Here we search 12 crystals of space group R-3m for a shear modulus of 96.8 GPa, to within 7.0 GPa. Each candidate is calculated in turn with PET-OMAD-S, using UPET 0.3.1. Earlier calculations already give the mean nearest-neighbour distance of each candidate:

| candidate | mean nearest-neighbour distance (Å) |
|---|---|
| CdPbTe2 | 3.0620 |
| GaInSb2 | 2.8908 |
| Pb2HN | 2.5514 |
| LiAlO2 | 1.9614 |
| TiMo2B6 | 1.9465 |
| Sc2ZrB6 | 2.0414 |
| Hf2AsC | 2.4181 |
| ZrSn3Te8 | 2.9116 |
| Hf2AgN3 | 2.1169 |
| Al3Ag | 2.7861 |
| HgPbTe2 | 3.0676 |
| ZnPbTe2 | 2.9476 |

Previous results for crystals of space group R-3m point to a simple pattern. Where the mean nearest-neighbour distance is larger, the shear modulus is mostly lower, and the search follows that.

First up is Al3Ag, which gives 35.9 GPa. Since the value falls short, we turn to Hf2AsC, with a smaller mean nearest-neighbour distance of 2.4181 Å. The result is 100.3 GPa. This crystal meets the target, so the search is done.